Runs with PBE+D3(BJ) in GPAW are used to find the biaxial strain in the (0001) plane that brings the volume per atom of ZrHfSe4 (P-3m1) to 25.1 Å³, within 0.1 Å³. The choice is limited to -1, 0, +1 and +2 %, since runs are possible only there.

A first run at 0 % yields 24.3 Å³. So far the result is too low, and stretching a crystal usually gives it more volume. The search therefore continues with +1 %, giving 24.6 Å³. A linear estimate from the last two runs puts the target near +2.7 %. The closest available setting is +2 %, which gives 25.0 Å³. The result is within the tolerance, and no further run is needed.